Search over thickness of a film with (010) faces for NiPtRu2 (Cm), target mean nearest-neighbour distance 2.5463 Å within 0.0010 Å, using MACE-MPA-0 in MACE. The settings are limited to 4, 5.3, 6.6 and 8 Å.

The first setting, 5.3 Å, gives 2.5171 Å. Too low, and the direction is not yet known, so a second run at 4 Å: 2.4955 Å. Away from the target. Switching to the other side, 6.6 Å gives 2.5457 Å. This lies within tolerance. No further runs are needed.